The aim here is to find which of 13 crystals that contain zinc has a minimum direct gap of 2.763 eV within 0.100 eV, calculating the minimum direct gap with LDA in GPAW for one candidate at a time.

Known from earlier work, the formation energy of each candidate appears in the table below.

| candidate | structure | formation energy (eV/atom) |
|---|---|---|
| ZnCdSb3I | Cc | -0.20 |
| ZnCdF4 | Cmmm | -2.38 |
| Ca2Zn2SeS3 | P3m1 | -1.29 |
| LiZnAs | half-Heusler | -0.52 |
| Mg6ZnCdSe8 | Cmmm | -1.07 |
| MgZn3Cd2O6 | P3m1 | -1.70 |
| CaZn3S4 | P3m1 | -1.11 |
| Zn4CdSnO6 | R3 | -1.53 |
| MgZnF4 | Cmmm | -3.13 |
| Zn3TeS2 | P3m1 | -0.67 |
| Mg3ZnS4 | P3m1 | -1.35 |
| ZnCd3Te4 | Cm | -0.36 |
| LuZnAgP2 | P3m1 | -0.66 |

Among crystals that contain zinc, a higher formation energy has mostly gone along with a smaller minimum direct gap in earlier results, which served as a guide in this search.

1. For MgZn3Cd2O6, the first candidate, the calculated minimum direct gap is 0.205 eV.
2. Being too low, the result leads to MgZnF4, a candidate with a lower formation energy of -3.13 eV/atom. Its calculation gives 4.914 eV.
3. Drawing a straight line through the last two points gives a formation energy of roughly -2.48 eV/atom for the target, and the nearest remaining candidate, ZnCdF4 (-2.38 eV/atom), yields 2.740 eV.

This is the crystal the search was looking for, so no further candidates were examined.